At which thickness of a film with (010) faces does the density of states near the Fermi level of PtSi (Pnma) come to 0.614 states/eV per atom, within 0.010 states/eV per atom? This was determined from PBEsol calculations in GPAW. Within this study, runs can be made at 3.6, 5.4, 7.2 and 9 Å and at no other setting.

We started at 5.4 Å, which gives 0.391 states/eV per atom.

Being too low, the result alone does not indicate the way to go, so we tried 9 Å next and obtained 0.362 states/eV per atom.

Because the previous step led away from the target, we tried 3.6 Å instead, which yields 0.620 states/eV per atom.

No further settings were tried, as this value falls within the tolerance. The search thus required three runs.